Which of the crystals that contain boron has the wanted formation energy

The aim is to find, among 12 crystals that contain boron, one whose formation energy is -0.08 eV/atom within 0.02 eV/atom. Candidates are done one at a time, with PET-MAD-S 1.6 in UPET 0.3.1. The volume per atom of each candidate is known from earlier calculations. The table lists it.

```
candidate    structure  volume per atom (Å³)
B5As2P3             C2                12.422
AlInB6As4P4         P1                15.042
AlB5As2P4         P3m1                13.580
InB3N4            P3m1                 7.953
AlIn3B2N6           Cm                11.063
ThLaW2B8          Amm2                11.289
GaBSbN          Pmn2_1                14.756
InBSF4           F-43m                12.630
Al3B5As8            Cm                17.363
InB2Sb2As        I-4m2                21.974
AlBPN              R3m                11.454
YGa2BN4           P3m1                11.687
```

Among crystals that contain boron, those with a larger volume per atom mostly have a higher formation energy. Earlier results show this. The search uses it.

The first candidate is InB2Sb2As. Its formation energy comes out at 0.23 eV/atom. The result is above the target, so a crystal with a smaller volume per atom comes next. This is Al3B5As8, with 17.363 Å³. Its result is -0.01 eV/atom. A straight line through the last two results reaches the target at a volume per atom near 16.018 Å³. The closest candidate still left is AlInB6As4P4 (15.042 Å³), which gives -0.08 eV/atom. This is the crystal sought. The search took three runs.